We sought to identify which of 11 crystals of space group F222 has a bulk modulus of 177.3 GPa, to within 3.0 GPa, by calculating the bulk modulus of one candidate at a time with MACE-MPA-0 in MACE.

Prior calculations have established the mean nearest-neighbour distance of all the candidates, and we summarise them as follows.

\begin{tabular}{lr}
\hline
candidate & mean nearest-neighbour distance (Å) \\
\hline
ZrMoSi4 & 2.600 \\
TiWSi4 & 2.526 \\
HfTiSi4 & 2.601 \\
ZrWSi4 & 2.592 \\
TiNbSi2Ge2 & 2.610 \\
Si3GeSn2 & 2.665 \\
TiNbGe4 & 2.664 \\
VMoSi4 & 2.498 \\
TiVSi4 & 2.501 \\
HfWSi4 & 2.589 \\
VWSi4 & 2.504 \\
\hline
\end{tabular}

Earlier data for crystals of space group F222 suggest that the mean nearest-neighbour distance and the bulk modulus vary in opposite directions: where the mean nearest-neighbour distance is larger, the bulk modulus is mostly lower. The choice of candidates followed this pattern.

The initial candidate was HfTiSi4, whose bulk modulus came out at 153.7 GPa.

To raise the value, a candidate with a smaller mean nearest-neighbour distance was selected. HfWSi4, with 2.589 Å, gave 186.8 GPa.

Joining the last two results by a straight line gives a mean nearest-neighbour distance of approximately 2.592 Å for the target. The candidate nearest to this, ZrWSi4 (2.592 Å), returned 175.4 GPa.

As the value lies within the tolerance, this is the crystal sought, found after three runs.